Using VASP with r2SCAN, we calculate the elastic constant C11 of one candidate at a time until one of the 13 crystals of the NiAs type comes within 7.0 GPa of 519.8 GPa. Before starting, it helps to look at what is already known. The formation energy of each candidate has been calculated before and is given below.

```
candidate	formation energy (eV/atom)
PtSb	-0.4407
VN	-1.2517
PdTe	-0.3582
NiSe	-0.2726
InAu	-0.2804
NbS	-1.0789
HfSe	-1.2053
ZrSe	-1.4529
AuPb	-0.1181
AuSi	0.2103
PdS	-0.2569
PtAs	-0.2743
AlAs	-0.3148
```

Earlier results for crystals of the NiAs type suggest a trend: a higher formation energy usually comes with a lower elastic constant C11. The choice of candidates follows this trend.

We begin with PdS, which gives 135.4 GPa.

Since we are below the target, we move to a lower formation energy. The candidate is VN (-1.2517 eV/atom), and it gives 521.8 GPa.

This crystal meets the target of 519.8 GPa within the tolerance, so it is the one we were looking for. The search took two runs.